## Searching crystals that contain chlorine for a given band gap

Target: a band gap of 4.753 eV, within 0.300 eV. Candidates: 11 crystals that contain chlorine. Each is calculated in turn with G0W0@PBE, using VASP 6.6.1. Before these calculations, each structure was relaxed with r2SCAN+D3(BJ). Each candidate's mean atomic mass, known in advance, is given below.

| candidate | structure | mean atomic mass (u) |
|---|---|---|
| BiSeCl | Pnma | 107.8 |
| ZrTiCl8 | P2 | 42.3 |
| CdCl2 | R-3m | 61.1 |
| CuBiSCl2 | Cmcm | 75.1 |
| LiCl | I4/mmm | 21.2 |
| BeCl2 | Ibam | 26.6 |
| Hg2ICl | I4mm | 140.9 |
| HfCl4 | P2/c | 64.1 |
| LiCl | zinc blende | 21.2 |
| LiCl | rock salt | 21.2 |
| TiCl4 | C2/c | 37.9 |

In earlier results for crystals that contain chlorine, mean atomic masses and band gaps mostly move in opposite directions. A higher mean atomic mass thus suggests a smaller band gap.

1. For LiCl (I4/mmm), the first candidate, the band gap is 8.338 eV.
2. The value exceeds the target, so the choice moves to a higher mean atomic mass. CuBiSCl2 (75.1 u) gives 1.208 eV.
3. Linear estimate from the last two results: mean atomic mass about 48.3 u. The nearest remaining candidate, ZrTiCl8 at 42.3 u, gives 5.003 eV.

With this result the target 4.753 eV is met, and this crystal is the answer.